At which share of Al replaced by Ga does AlInO3 (R32) have a density of 6.7 g/cm³, within 0.1 g/cm³? The calculations below, done with MACE-MPA-0 in MACE 0.3.16, answer this. Runs are possible only at 0, 25, 50, 75 and 100 %.

The first setting is 0 %. The result is 5.8 g/cm³. With the first run at the limit of the range giving a value that was too low, every remaining setting lies on one side of it. Next in line was 50 %, which gave 6.3 g/cm³. The linear estimate from the last two runs is about 90 %. The closest setting available is 100 %, giving 6.7 g/cm³. That is within the tolerance of the target, so the search ends here.